# A screen of crystals that contain vanadium for a chosen density of states near the Fermi level

The target is a density of states near the Fermi level of 0.283 states/eV per atom, within 0.020 states/eV per atom, and the candidates are 11 crystals that contain vanadium. Calculations with revPBE in GPAW are run for one candidate after another. The crystal structures used here were relaxed beforehand with r2SCAN.

Each candidate's mean atomic mass is already known. The table below lists these values.

```
candidate         mean atomic mass (u)
Ti3VSi2Ge2 (Pm)                   49.5
V3Ga (Cmmm)                       55.6
V2S5 (I4/mmm)                     37.5
V2O5 (I4/mmm)                     26.0
TaVS5 (I4mm)                      56.0
HfV3C4 (C2/m)                     47.4
ZrNbV2Si4 (Pmm2)                  49.8
V2Se5 (I4/mmm)                    71.0
V3B4 (Immm)                       28.0
VWO5 (I4mm)                       45.0
ZrTi2VSi4 (Pmmm)                  43.8
```

Among crystals that contain vanadium, a higher mean atomic mass has mostly gone with a higher density of states near the Fermi level in earlier results. This trend guides the choice of candidates.

1. Starting with V3B4, the calculated density of states near the Fermi level is 0.415 states/eV per atom.
2. The result is above the target. The search therefore moves to a crystal with a lower mean atomic mass, V2O5 (26.0 u), which gives 0.286 states/eV per atom.

The search is complete after two runs, because this crystal matches the target within the tolerance.